We search 8 crystals of two elements for a band gap of 4.94 eV, allowing a tolerance of 0.10 eV. Each candidate is treated individually with the unnamed plane-wave code at the r2SCANh level.

Earlier calculations provide the volume per atom for every candidate, as summarised in the following table.

| candidate | volume per atom (Å³) |
|---|---|
| KBr (rock salt) | 35.937 |
| KCl (rock salt) | 31.103 |
| NaI (rock salt) | 33.687 |
| AgBr (rock salt) | 24.207 |
| NaCl (CsCl type) | 20.703 |
| KI (rock salt) | 44.534 |
| BaS (CsCl type) | 28.175 |
| PtS2 (CdI2 type) | 18.665 |

Within crystals of two elements, a larger volume per atom has mostly been found together with a larger band gap in previous results, and this observation informs which candidate is examined next. Calculation of the band gap of AgBr, the first candidate, gives 2.01 eV. The result being too low, the search proceeds to KBr, whose volume per atom of 35.937 Å³ is larger. It returns 5.70 eV. The linear estimate based on the preceding two results gives a volume per atom of roughly 33.521 Å³. We therefore calculate NaI (33.687 Å³), the closest remaining candidate, and obtain 4.99 eV. Its result meets the target of 4.94 eV, so this is the crystal that was looked for.